At which strain along [001] under uniaxial stress does the volume per atom of SiGeO4 (P2_1/c) come to 8.533 Å³, within 0.005 Å³? This is found out here by a series of calculations with PET-MAD-S 1.6+D3(BJ), carried out in UPET. Calculations can be run only at the following settings: 0, +0.75, +1.5 and +2.25 %.

The first run is made at 0 %, and a value of 8.469 Å³ is obtained. So far the result is too low. It is known that stretching a crystal usually gives it more volume. Accordingly, +0.75 % is tried next, and 8.499 Å³ is obtained. If a straight line is drawn through the last two results, the target is reached at about +1.60 %. The run is made at the nearest available setting, +1.5 %, and gives 8.530 Å³. The difference from the target, 8.533 Å³, is now within the tolerance, so the search can be ended.